The task is to find, among 16 crystals of space group Pm, a crystal whose minimum direct gap is 0.75 eV to within 0.10 eV. The minimum direct gap is computed with PBE in Quantum ESPRESSO, one crystal after another.

Previous calculations have already given the volume per atom of all candidates, summarised below.

| candidate | volume per atom (Å³) |
|---|---|
| ScAl2BN4 | 10.328 |
| MgCdPb2O4 | 19.622 |
| Al2BAsN4 | 9.811 |
| Al3GaAs2P2 | 22.167 |
| Si5GeN8 | 10.965 |
| Ga3InN4 | 12.755 |
| ScAl7N8 | 11.085 |
| Al4SbAs2P | 24.363 |
| LiAgCO3 | 12.540 |
| BeCd2HgTe4 | 32.600 |
| Y3Sc4InN8 | 12.944 |
| La2Y2N3F3 | 17.290 |
| SiGeSn2O8 | 10.679 |
| ZrHfTi2S8 | 19.173 |
| GaIn5P6 | 25.405 |
| YAl2InN4 | 13.455 |

For crystals of space group Pm, earlier results suggest a simple rule: a larger volume per atom usually means a smaller minimum direct gap. We let this rule steer the search.

For Si5GeN8, the first crystal we calculate, the minimum direct gap is 4.08 eV. The value exceeds the target, so BeCd2HgTe4, with a larger volume per atom of 32.600 Å³, comes next and gives 0.56 eV. The result is below target, so GaIn5P6, with a smaller volume per atom of 25.405 Å³, is next. It gives 0.47 eV. The value for GaIn5P6 departs from the target, contrary to the guide. The volume per atom is evidently not the only thing that matters, so we keep searching. With the value too low, the next choice is Al4SbAs2P, which has a smaller volume per atom of 24.363 Å³ and gives 0.71 eV. So this is the crystal we were looking for.